**Dependence of the band gap of ScAlInN3 (P3m1) on strain along [1-100] under uniaxial stress**

For ScAlInN3 (P3m1), the strain along [1-100] under uniaxial stress is sought that gives a band gap of 2.018 eV, with a tolerance of 0.010 eV. All runs use MS2 in GPAW. No relaxation was performed at this stage. The structures had already been relaxed with LDA. Only the settings -4.5, -3, -1.5 and 0 % are available for the calculations.

First setting: 0 %. Result: 2.065 eV.

The first run used an end setting of the range and its result was too high, so only settings on one side remain. The next is −3 %, which gives 1.929 eV.

Drawing a straight line through the two latest results puts the target near −1.0 %, so the next run is at −1.5 %. It gives 2.019 eV.

This meets the target of 2.018 eV within the tolerance, and the search stops here.